Finding the share of I replaced by Te that sets the maximum gap near the Fermi level of BiI (C2/m)

This search looks for the share of I replaced by Te at which the maximum gap near the Fermi level of BiI (C2/m) comes to 0.20 eV, within 0.02 eV. Each run uses PBE+rVV10L in VASP. The crystal structures were relaxed beforehand with another method, r2SCAN+D3(BJ). Only the values 0, 8.33, 12.5 and 25 % can be sampled in the calculations.

The starting point is 8.33 %. It gives 0.44 eV. This is too high. One run does not show which way to go, so a second run is made at 0 %. It gives 0.66 eV.

The last two runs, joined by a straight line, point to about 17.4 %. At 12.5 %, the nearest available setting, the result is 0.37 eV. A straight line through the last two runs reaches the target at about 19.8 %. The nearest available setting is 25 %, which gives 0.21 eV. The value is within the tolerance. No further runs are needed. The search took four runs.